### Finding the pressure at which ScBO3 (R-3c) reaches a given density

The problem is to find the pressure at which the density of ScBO3 (R-3c) reaches 3.49 g/cm³, within 0.01 g/cm³. Calculations with PBEsol in VASP are used to answer it. Only the settings 0, 1.5, 3 and 4.5 GPa may be used for runs. Intermediate values are not accessible.

We begin at 0 GPa, which yields 3.45 g/cm³. We know from physics that pressure raises the density. With the present value too low, the appropriate next setting is 1.5 GPa, and the calculation there gives 3.49 g/cm³. The result therefore meets the target within the tolerance. In total, two runs were needed.